A screen of indium-doped crystals by substitution energy

Among 9 indium-doped crystals, the search looks for one with a substitution energy of 0.683 eV (within 0.100 eV). Each candidate is calculated separately with PBE in VASP.

The table below lists the change in volume per atom of each candidate, taken from earlier calculations.

| candidate | crystal structure | defect | change in volume (%) |
|---|---|---|---|
| IrRu | R-3m | In-doped, cell of 32 atoms | 1.225 |
| ZnCd2S3 | P3m1 | In-doped, cell of 36 atoms | 2.207 |
| MgZnO2 | Ama2 | In-doped, cell of 32 atoms | 2.657 |
| TiZn | CsCl type | In-doped, cell of 32 atoms | 1.214 |
| Mg3ZnO4 | C2/m | In-doped, cell of 32 atoms | 4.068 |
| ScTiN2 | Pmmn | In-doped, cell of 32 atoms | 2.298 |
| Ga3SbAs2 | I-4m2 | In-doped, cell of 30 atoms | 1.454 |
| CdAl2O4 | spinel | In-doped, cell of 28 atoms | 0.928 |
| AlAgO2 | R-3m | In-doped, cell of 28 atoms | 4.504 |

Within indium-doped crystals, previous results show a link between the two properties: a larger change in volume per atom mostly means a higher substitution energy. The next candidate is chosen with this in mind.

The search begins with In-doped IrRu, which gives 1.079 eV.

That is above the target. The next candidate therefore has a smaller change in volume per atom: In-doped CdAl2O4, at 0.928 %, which gives 0.712 eV.

This is the crystal that was looked for, found after two runs.